The task is to find the share of S replaced by Se at which the lattice parameter c of CuCSN (R3m) reaches 16.549 Å, within 0.020 Å. Calculations with PET-OMat-S in UPET answer it. Only 0, 25, 50, 75 and 100 % can be used. Other settings are not available for runs.

First run: at 50 %, the value is 16.674 Å. The value is too high. With only one run, the right direction is unclear. The second run, at 25 %, gives 16.561 Å. That is close enough to 16.549 Å. No further runs are needed.